Here the biaxial strain in the (001) plane serves as the setting to be tuned. The goal is a volume per atom of 16.40 Å³ for HfTiSi2 (Pmc2_1), within 0.04 Å³, as calculated with PET-OMat-S in UPET. Each calculation must use one of the settings 0, +1.5, +3 and +4.5 %. Settings outside this list are not available.

A first calculation is made at 0 %. It yields 16.10 Å³. It is known that stretching a crystal usually gives it more volume. With the current value too low, this fixes the side on which the next setting lies. The run at +1.5 % gave 16.38 Å³. With 16.38 Å³ at +1.5 %, the target is reached. This took two runs.